For CaZn2P2 (P-3m1), the task is to tune the biaxial strain in the (10-10) plane until the mean nearest-neighbour distance is 2.469 Å to within 0.002 Å. The calculations were done with PBEsol in GPAW. Only -3, -1.5, 0, +1.5 and +3 % are available as settings for the runs, so intermediate values can't be checked directly.

The first run, at 0 %, gives 2.506 Å. The current value is too high, and stretching a crystal usually moves its atoms apart. That makes −1.5 % the sensible next step. It gave 2.487 Å.

Going by a straight line through the previous two points, the target should be near −2.9 %. At −3 %, the nearest setting on offer, the result is 2.469 Å. This one is inside the tolerance, which ends the search.